We ask which of 12 crystals of space group C2/c has a minimum direct gap of 2.145 eV, within 0.200 eV. The minimum direct gap is calculated with r2SCAN in the unnamed plane-wave code, one candidate at a time. For each candidate, the table below lists the volume per atom obtained in earlier calculations.

| candidate | volume per atom (Å³) |
|---|---|
| LuTaO4 | 11.8 |
| YScGaN3 | 12.0 |
| KSbS2 | 29.8 |
| YBiO4 | 13.2 |
| KFeSe2 | 28.1 |
| BaTiS4 | 28.0 |
| MgH2SO5 | 9.9 |
| InAuS3 | 22.2 |
| Ta2S5 | 21.9 |
| Ca2VN3 | 14.0 |
| CaMgSi2O6 | 11.0 |
| BaSe2 | 33.7 |

Earlier results for crystals of space group C2/c show that those with a larger volume per atom mostly have a smaller minimum direct gap. This trend guides the choice among the candidates.

1. A first calculation on BaSe2 yields 1.136 eV.
2. Since the value is too low, we move to a crystal with a smaller volume per atom, namely KSbS2 at 29.8 Å³. Its result is 1.901 eV.
3. A straight line through the last two results puts the target at a volume per atom of about 28.6 Å³. Among the remaining candidates, KFeSe2 comes nearest, at 28.1 Å³, and it gives 1.258 eV.
4. The value for KFeSe2 went away from the target rather than toward it. Clearly the volume per atom is not the whole story, and the search continues. Being below the target, this result leads us to InAuS3, which has a smaller volume per atom of 22.2 Å³. The calculation returns 0.790 eV.
5. The result for InAuS3 moved away from the target, against the rule of thumb, so the volume per atom is evidently not all that matters. The search continues. As the value is too low, the next candidate should have a smaller volume per atom. For Ca2VN3, with 14.0 Å³, the calculation gives 2.100 eV.

This crystal is therefore the one being looked for, and the search stops.